# Adjusting the pressure to set the density of ZrTi2Pb3O9 (Cmmm)

The target is a density of 8.079 g/cm³ for ZrTi2Pb3O9 (Cmmm), with a tolerance of 0.010 g/cm³. We vary the pressure and calculate each setting with MACE-MPA-0 in MACE 0.3.16. Keep in mind that calculations can be run only at 0, 1.5, 3 and 4.5 GPa, so the answer has to be one of these settings.

A first run at 0 GPa yields 7.854 g/cm³.

The result so far is too low, and pressure raises the density. On that basis the search continues with 3 GPa, which returns 8.009 g/cm³.

A straight line through the last two runs reaches the target at about 4.4 GPa. The nearest available setting is 4.5 GPa, which gives 8.082 g/cm³.

With this result inside the tolerance, the search is complete. It took three runs in total.